The aim is to find the pressure at which TiTaSi3Ge (C2) has a lattice parameter b of 8.280 Å to within 0.006 Å, using PBEsol in GPAW. Only 0, 1.5, 3, 4.5 and 6 GPa can be used as settings for the runs.

The run at 0 GPa comes out at 8.330 Å.

At this stage the value is too high. Given that pressure usually shortens the lattice parameters, the next setting is 1.5 GPa, at 8.299 Å.

Drawing a straight line through the last two results suggests about 2.4 GPa. The nearest setting we can use is 3 GPa, giving 8.269 Å.

Neither 1.5 GPa nor 3 GPa gets within the tolerance of the target, although 8.280 Å lies between their results and the two settings are neighbours. The nearer is 3 GPa, giving 8.269 Å. Interpolating linearly gives about 2.5 GPa.